The target was a band gap of 1.12 eV, within 0.07 eV, among 10 crystals that contain arsenic. Calculations used vdW-DF2 in SIESTA 5.4.2, one candidate at a time. All structures were taken from prior relaxations with r2SCAN. Known values of the mean atomic mass for the candidates were as follows.

| candidate | mean atomic mass (u) |
|---|---|
| GaIn2SbAs2 (Imm2) | 95.2 |
| Al3InAs2P2 (Pm) | 50.9 |
| CuGeAsSe (R3m) | 72.5 |
| Al3BAs2P2 (Pm) | 37.9 |
| AlGa3As3P (Pmm2) | 61.5 |
| Al2SbAs (R3m) | 62.7 |
| Ga2SbAs (R3m) | 84.0 |
| GaIn2As2P5 (R3m) | 60.4 |
| Al3GaAs2P2 (Pm) | 45.3 |
| In2SbAs (R3m) | 106.6 |

Earlier results for crystals that contain arsenic showed that those with a higher mean atomic mass mostly had a smaller band gap. This trend guided the choice of candidates.

The first candidate was Al3InAs2P2, with a calculated band gap of 1.79 eV. Since the value exceeded the target, CuGeAsSe was chosen for its higher mean atomic mass of 72.5 u. Its result was 0.00 eV. A straight line through the two latest results set the target near a mean atomic mass of 59.0 u, so GaIn2As2P5, at 60.4 u, was calculated next. It gave 0.00 eV. The search ended without a match. Based on the results so far and the rule that guided the search, the wanted crystal was expected to have a mean atomic mass between 50.9 u and 60.4 u, but no untried candidate fell in that range. The closest result was that of Al3InAs2P2, at 1.79 eV.